Problem: find one of 9 point defects in crystals that contain magnesium with a substitution energy of 3.5 eV, allowing 0.1 eV. Calculations use PBEsol in GPAW, one candidate at a time.

Earlier calculations give the following values of distance to the site's neighbours for the candidates.

```
candidate     crystal structure                      defect  mean distance to neighbours (Å)
Mg2Ge              antifluorite   P-doped, cell of 24 atoms                             2.78
MgGa2SnAs4                I-42m  Ge-doped, cell of 32 atoms                             2.51
MgZnCdS3                   P3m1  Br-doped, cell of 24 atoms                             2.77
MgZn3O4                    P3m1   P-doped, cell of 32 atoms                             2.22
MgZnAl4S8                 F-43m  Pb-doped, cell of 28 atoms                             2.71
Mg2Cd4Te3Se3               P3m1  Ga-doped, cell of 36 atoms                             2.63
Mg16ScAl12                I-43m  Sn-doped, cell of 29 atoms                             3.27
MgGaAu                    P-62m  Cu-doped, cell of 27 atoms                             2.66
MgIn2S4                I4_1/amd  Sn-doped, cell of 28 atoms                             2.67
```

For point defects in crystals that contain magnesium, earlier results indicate that the substitution energy is mostly lower where the distance to the site's neighbours is larger. The choice of candidates follows this trend.

We begin with P-doped Mg2Ge and obtain -0.4 eV.

The result falls short of the target. We therefore choose P-doped MgZn3O4, whose distance to the site's neighbours is smaller (2.22 Å), and obtain 4.7 eV.

The result exceeds the target. We therefore choose Ge-doped MgGa2SnAs4, whose distance to the site's neighbours is larger (2.51 Å), and obtain 1.0 eV.

The search stops here after three runs. The rule and the data collected up to this point place the distance to the site's neighbours of the wanted crystal between 2.22 Å and 2.51 Å, and none of the remaining candidates falls in that range. Of all results, P-doped MgZn3O4's value of 4.7 eV came closest.